## Picking a crystal by band gap from crystals of space group Cm

I look among 12 crystals of space group Cm for one with a band gap of 4.17 eV, to within 0.10 eV. Each candidate is calculated in turn with PBE0@PBE in GPAW. The structures were relaxed beforehand with rev-vdW-DF2, not with the method used here.

Known mean atomic mass of each candidate:

```
candidate  mean atomic mass (u)
Sn4AsClF4                  66.1
GeBiSbSe4                 102.8
Ge4TeSe2S                  76.0
B3AsN2                     22.6
GeBiSbS4                   75.9
Ge3Sn5O8                   58.7
GeSn3O4                    61.6
CdSnI3Br                  115.3
Al3GaB2N6                  21.4
Ge4TeSeS2                  70.2
Mg3GeO4                    26.2
Mg2GeSnO4                  38.0
```

In earlier results for crystals of space group Cm, mean atomic masses and band gaps mostly move in opposite directions, a higher mean atomic mass with a smaller band gap. That guides which candidate I try. The first crystal I calculate is Mg3GeO4, with a band gap of 3.64 eV. The result is too low. Next is Al3GaB2N6, with a mean atomic mass of 21.4 u, which is lower. It gives 4.13 eV. This is the crystal I was looking for, and the search ends after two runs.